Among 12 crystals that contain strontium, I looked for one with a maximum zone-centre phonon frequency without LO shift of 516.73 cm⁻¹ to within 20.00 cm⁻¹, running MACE-MPA-0 in MACE 0.3.16 on one candidate after the other.

Here is the mean atomic mass for all candidates, which was known beforehand.

```
candidate	structure	mean atomic mass (u)
SrAlSn	P6_3/mmc	77.77
SrZrTeO2	P4/mmm	67.69
Cs2Sr8Si3S5	Fmm2	67.30
SrCdSn2O6	R3	53.34
SrCaRh3O8	R3m	43.42
BaSrTa2O6	P4/mmm	68.28
SrZrPd4Si4	P4mm	71.69
Ba2SrTi3O9	Amm2	43.32
SrCaSn2O6	Fm-3m	46.11
Sr2ZrSnS2O4	I4/m	51.33
Sr2ScNbO6	Amm2	40.91
Sr2Ir2O5	P4/mmm	71.07
```

For crystals that contain strontium, earlier results link a higher mean atomic mass to a lower maximum zone-centre phonon frequency without LO shift in most cases. This is used to pick the next candidate.

I started with Ba2SrTi3O9 and got a maximum zone-centre phonon frequency without LO shift of 791.04 cm⁻¹. Too high. The next candidate is Cs2Sr8Si3S5, whose mean atomic mass is higher at 67.30 u, and it gives 365.88 cm⁻¹. The result is below the target, so I moved to a crystal with a lower mean atomic mass, namely SrCdSn2O6 at 53.34 u. It gives 584.28 cm⁻¹. After three runs, the search ends without a match. Going by the results so far and the rule that guided the search, the crystal we want should have a mean atomic mass between 53.34 u and 67.30 u, but none of the untried candidates falls in that window. The closest result was that of SrCdSn2O6, at 584.28 cm⁻¹.